Which of 8 sheets that contain manganese has a maximum atomic spin moment of 2.611 μB, within 0.050 μB? The maximum atomic spin moment is calculated with LDA in GPAW, one candidate at a time.

Known values of the mean nearest-neighbour distance, from earlier calculations:

```
candidate	mean nearest-neighbour distance (Å)
MnSnP2Se4S2	2.2354
MnSnP2Se6	2.3220
MnSnP2S6	2.1680
MnSnP2Se5S	2.2687
MnSnP2SeS5	2.1791
MnGe2Se4	2.4913
MnGe2S4	2.3451
MnGe2Te4	2.6803
```

Among sheets that contain manganese, a larger mean nearest-neighbour distance has mostly gone with a smaller maximum atomic spin moment in earlier results. The choice follows this trend.

1. For MnSnP2SeS5, the first candidate, the maximum atomic spin moment comes out as 3.953 μB.
2. That is too high, so the next candidate has a larger mean nearest-neighbour distance: MnGe2Se4, at 2.4913 Å. It gives 2.608 μB.

This crystal meets the target of 2.611 μB, and the search ends after two runs.